The question was at which pressure TaSbP2I2 (P-6m2) would have a lattice parameter a of 3.781 Å, to within 0.002 Å. Calculations with LDA in SIESTA 5.4.2 were used to answer it. We were able to run the calculations at 0, 0.5, 1, 1.5 and 2 GPa and at no other settings.

A first run was made at 2 GPa. It gave 3.752 Å. At this point the value was too low. From physics, pressure usually shortens the lattice parameters. Following this, 1.5 GPa was run next and gave 3.761 Å. The last two runs, joined by a straight line, pointed to about 0.39 GPa. Since the nearest available setting was 0.5 GPa, the run was made there. It gave 3.781 Å. This met the target of 3.781 Å within the tolerance, so the search was complete.